Problem: 12 crystals that contain strontium are candidates for an elastic constant C11 of 112.46 GPa, within 7.00 GPa. We calculate them one by one with MACE-MPA-0 in MACE.

From earlier calculations, the candidates have the following values of formation energy.

| candidate | structure | formation energy (eV/atom) |
|---|---|---|
| Sr2SbPO6 | Fm-3m | -2.2171 |
| SrSi2Sn2 | P-3m1 | -0.0566 |
| Sr2ZrOsO6 | P4/mmm | -2.5656 |
| Sr2MgOsO6 | Fm-3m | -2.3756 |
| Sr2AlBiO6 | P4/mmm | -2.3183 |
| SrCaSn2O6 | Fm-3m | -2.2832 |
| Sr2TiRuS6 | I4/m | -1.1677 |
| SrNiWAs2 | I-4m2 | -0.4333 |
| SrTiN2 | P4/nmm | -1.4180 |
| Sr2RuPbO6 | P4/mmm | -1.7939 |
| SrTiAl2O6 | P-3m1 | -2.9173 |
| BaSrHfTiO6 | F-43m | -3.3832 |

Earlier results for crystals that contain strontium show that a higher formation energy mostly goes with a lower elastic constant C11. This guides the choice.

First, SrSi2Sn2. Its elastic constant C11 comes out as 57.23 GPa. To bring the value up, we choose a lower formation energy. SrNiWAs2 has -0.4333 eV/atom and gives 113.76 GPa. This is the crystal sought, found after two runs.